**Finding the strain along [0001] under uniaxial stress at which ScAl2InN4 (P3m1) reaches a target minimum direct gap**

To find the strain along [0001] under uniaxial stress at which the minimum direct gap of ScAl2InN4 (P3m1) is 1.842 eV, within 0.009 eV, I ran a series of calculations with PBEsol in VASP. I should add that I can only run the calculations at -3, -2, -1 and 0 % and at nothing in between.

To begin with I tried 0 %, which gave 1.670 eV.

With the first run at the very end of the range and its value too low, there was just one direction left to go. −2 % came next and gave 1.790 eV.

From a linear estimate based on the last two runs, the target should lie near −2.9 %, so I went to the nearest available setting, −3 %, and got 1.841 eV.

Since this lies within the tolerance, the search was complete after three runs.